**Finding a crystal with a target Young's modulus among crystals of space group C2/m**

We search 11 crystals of space group C2/m for a Young's modulus of 58.6 GPa, within 7.0 GPa, and calculate the Young's modulus for one candidate at a time with SevenNet-l3i5+D3(BJ) in SevenNet. The following table shows the mean nearest-neighbour distance of the candidates, which earlier calculations provide.

```
candidate     mean nearest-neighbour distance (Å)
Zr2Hf3S10                                  2.5429
Y4NbBi2SbO14                               2.1240
SbAsTe2S                                   2.6513
Sb2TeSe4                                   2.7149
Li2YBiS4                                   2.6786
ScGaCu2O4                                  1.8921
WMoTeSe3                                   2.5649
Sb4Te3Se3                                  2.8851
YInN2                                      2.3141
Sc4InN5                                    2.2315
ZrSn3S8                                    2.5723
```

Among crystals of space group C2/m, a larger mean nearest-neighbour distance mostly goes with a lower Young's modulus, according to earlier results. This guides which candidate I pick next.

The first candidate is ScGaCu2O4, and its Young's modulus is 125.1 GPa.

Since the last value is too high, the next candidate is Y4NbBi2SbO14, with a larger mean nearest-neighbour distance of 2.1240 Å. We obtain 190.4 GPa.

With Y4NbBi2SbO14, the result moves the wrong way, contrary to the rule of thumb. This shows that more than the mean nearest-neighbour distance matters, so we keep searching. Because the result is too high, we move to a larger mean nearest-neighbour distance and choose Zr2Hf3S10 (2.5429 Å). Its result is 69.0 GPa.

From a linear estimate based on the last two results, we expect the target near a mean nearest-neighbour distance of 2.5788 Å. The nearest remaining candidate is ZrSn3S8, at 2.5723 Å, which yields 55.0 GPa.

The search stops here, after four runs, because this crystal meets the target closely enough.